We look for a crystal with a maximum gap near the Fermi level of 1.945 eV, give or take 0.080 eV, among 9 carbon-doped crystals that contain nitrogen. Each candidate is calculated in turn with PBEsol in VASP.

For each candidate, the distance to the site's neighbours from earlier calculations is listed here.

| candidate | crystal structure | defect | mean distance to neighbours (Å) |
|---|---|---|---|
| BeSiN2 | I-42d | C-doped, cell of 32 atoms | 1.82 |
| ScIn3N4 | P-43m | C-doped, cell of 32 atoms | 2.19 |
| GaAlN2 | P-4m2 | C-doped, cell of 32 atoms | 1.95 |
| Mg2SiGeN4 | Pc | C-doped, cell of 32 atoms | 2.00 |
| GeN2 | Pa-3 | C-doped, cell of 24 atoms | 1.42 |
| GaB2N3 | Imm2 | C-doped, cell of 30 atoms | 1.62 |
| ZrCdN2 | R-3m | C-doped, cell of 28 atoms | 2.32 |
| Al2PN | Cm | C-doped, cell of 36 atoms | 2.04 |
| Sc2GaN3 | Immm | C-doped, cell of 30 atoms | 2.22 |

In carbon-doped crystals that contain nitrogen, as earlier results show, the maximum gap near the Fermi level mostly decreases as the distance to the site's neighbours becomes larger. This served as our guide in the search. The first candidate is C-doped Mg2SiGeN4, and its maximum gap near the Fermi level comes out as 2.338 eV. Too high, so we move to a larger distance to the site's neighbours. The candidate C-doped ScIn3N4 has 2.19 Å and gives 0.396 eV. A linear estimate from the last two results gives a distance to the site's neighbours of about 2.04 Å. The closest remaining candidate is C-doped Al2PN, at 2.04 Å. It gives 1.966 eV. That matches the target of 1.945 eV, and the search stops after three runs.